Aim: among 12 crystals that contain scandium, find one with an electronic permittivity of 5.355 (tolerance 0.200). Each candidate is calculated in turn with PBEsol, using VASP 6.6.1.

Band gap for each candidate, from earlier calculations:

| candidate | band gap (eV) |
|---|---|
| ScAl2GaN4 (P2/m) | 1.56 |
| Sr2ScTaO6 (Fm-3m) | 3.12 |
| SrSc2TiO6 (Imm2) | 2.76 |
| ScAl3N4 (P-43m) | 3.16 |
| Sc2AlGaS6 (R3) | 1.46 |
| ScTaSn2O6 (Fm-3m) | 1.78 |
| ScNbF8 (Amm2) | 4.20 |
| Sc2AlInN4 (C2/m) | 1.52 |
| ScAl2GaN4 (I-4) | 3.05 |
| ScTaO4 (Cmmm) | 2.54 |
| ScCl3 (P6_3/m) | 3.08 |
| LuScSi2O7 (C2) | 4.76 |

Earlier results for crystals that contain scandium show that those with a larger band gap mostly have a lower electronic permittivity. Used this to choose the next candidate.

Began with Sr2ScTaO6 and got 4.744.

The value is too low, so the next pick has a smaller band gap. SrSc2TiO6, with 2.76 eV, gives 4.874.

Result below target. Next candidate ScTaSn2O6, whose band gap of 1.78 eV is smaller. It gives 7.852.

The last two results, joined by a straight line, meet the target at a band gap of about 2.60 eV. Of the remaining crystals, ScTaO4 (2.54 eV) is closest. It gives 5.354.

This crystal meets the target of 5.355. Search ended after four runs.